### Strain along [0001] under uniaxial stress required for a target density in AlGaSbAs (P3m1)

The task is to find the strain along [0001] under uniaxial stress at which the density of AlGaSbAs (P3m1) reaches 4.562 g/cm³, within 0.005 g/cm³. This is determined by calculations with PBE in GPAW. Only the settings -1.6, -0.8, 0, +0.8 and +1.6 % can be run.

The search starts at +1.6 %, with a result of 4.516 g/cm³.

Stretching a crystal usually lowers its density, and the value so far is too low. The next run accordingly uses +0.8 % and yields 4.540 g/cm³.

A straight line through the last two runs reaches the target at about +0.07 %. The nearest available setting is 0 %, which gives 4.564 g/cm³.

The deviation from the target is within the tolerance, which ends the search.

For reference, the runs are tabulated below in the order in which they were carried out.

| strain (%) | density (g/cm³) |
|---|---|
| 1.6 | 4.516 |
| 0.8 | 4.540 |
| 0 | 4.564 |